Here 12 crystals that contain zinc are searched for a formation energy of -0.469 eV/atom, within 0.040 eV/atom, with one candidate at a time calculated by LDA in CP2K.

The following table gives the known mean atomic mass of each candidate.

```
candidate             mean atomic mass (u)
ZrZnO3 (R3c)                         40.92
Zn3Cd2S5 (R3m)                       58.13
Zn2AlAgSO3 (Cm)                      43.21
Zn2Sn2TeSe3 (P4/mmm)                 91.59
Zn2TeSe (P3m1)                       84.33
ZnSiN2 (R-3m)                        30.37
Zn4Te3Se (Pmm2)                      90.41
MgZn3Si2Ge2N8 (P1)                   33.37
Zn3Cd3SeS5 (Cm)                      64.39
CdZnS2 (P-4m2)                       60.48
Zn3InSe3S (P4/mmm)                   72.49
Zn3CdO4 (Amm2)                       46.57
```

Since earlier results for crystals that contain zinc show a higher mean atomic mass mostly going with a higher formation energy, the candidates are chosen accordingly.

Calculated first, ZrZnO3 gives -2.855 eV/atom. Next, because the value is too low, comes Zn2Sn2TeSe3, whose mean atomic mass of 91.59 u is higher. Its result is -0.273 eV/atom. By a linear estimate from the last two results, the target corresponds to a mean atomic mass of about 87.74 u. The closest remaining candidate, Zn4Te3Se at 90.41 u, gives -0.475 eV/atom. The crystal thus meets the target within the tolerance, and the search ended.